The aim is a density of 5.34 g/cm³ for NbVO4 (I4_1md), within 0.01 g/cm³, and the strain along [001] under uniaxial stress needed for it is determined by calculation (PBEsol, the unnamed code). The runs are limited to -4.5, -3, -1.5 and 0 %, and no other settings can be calculated.

A first run was made at −3 %, giving 5.41 g/cm³. Because stretching a crystal usually lowers its density, a value that is too high indicates on which side the next setting should lie. The run is therefore made with −1.5 %. It gives 5.38 g/cm³. The linear estimate based on the last two runs is about +0.5 %. Since 0 % is the nearest available setting, it was chosen, giving 5.34 g/cm³. The result lies within the tolerance of the target, and no further runs are made. In total, three runs were required.